The question for FeAl2O4 (spinel) is which strain along [110] under uniaxial stress gives a volume per atom of 10.024 Å³ within 0.007 Å³. Runs with MACE-MPA-0 in MACE 0.3.16 settle it. Runs are possible only at -2, -1, 0, +1 and +2 %, so the answer is limited to these settings.

We start at 0 % and obtain 10.059 Å³. So far the result is too high. It is known that stretching a crystal usually gives it more volume. This points to -2 % as the next setting, which yields 9.988 Å³.

The straight line through the last two results meets the target at roughly -1.0 %. Running at the nearest setting, -1 %, gives 10.024 Å³. That meets the target of 10.024 Å³ within the tolerance. The search ends after three runs.